Adjustment of the biaxial strain in the (001) plane to reach a chosen volume per atom for ScGa3O6 (Cm)

This workflow searches for the biaxial strain in the (001) plane that brings the volume per atom of ScGa3O6 (Cm) to 11.08 Å³ (tolerance 0.02 Å³). Each run is a GFN1-xTB calculation in tblite 0.8.0. Calculations can be carried out only at 0, +1, +2 and +3 %, so any answer is restricted to these settings.

We start at 0 %, which gives 10.76 Å³. At this point the result is too low. It is known that stretching a crystal usually gives it more volume, so the search moves to +1 %, obtaining 10.92 Å³. A straight line through the last two runs reaches the target at about +2.0 %. The nearest available setting is +2 %, which gives 11.08 Å³. The result is close enough to 11.08 Å³, and the search stops here after three runs.